# Search over strain along [110] under uniaxial stress for a target volume per atom of AlGa2InAs4 (P-4m2)

The aim was to find the strain along [110] under uniaxial stress that brings the volume per atom of AlGa2InAs4 (P-4m2) to 24.14 Å³, within 0.01 Å³. I calculated it with PBEsol in GPAW 26.7.0. The answer has to come from runs at -2.25, -1.5, -0.75 and 0 %, as I cannot run at any other setting.

A first calculation at −1.5 % gives 24.08 Å³. So far the value is too low. Since stretching a crystal usually gives it more volume, I moved to 0 %, which gives 24.20 Å³. A straight line through the two latest runs points to about −0.75 %. The nearest available setting is −0.75 %, where I obtained 24.14 Å³. This is within the tolerance, so I ended the search here.

The table below records every run, in the order in which I performed them.

| strain (%) | volume per atom (Å³) |
|---|---|
| −1.5 | 24.08 |
| 0 | 24.20 |
| −0.75 | 24.14 |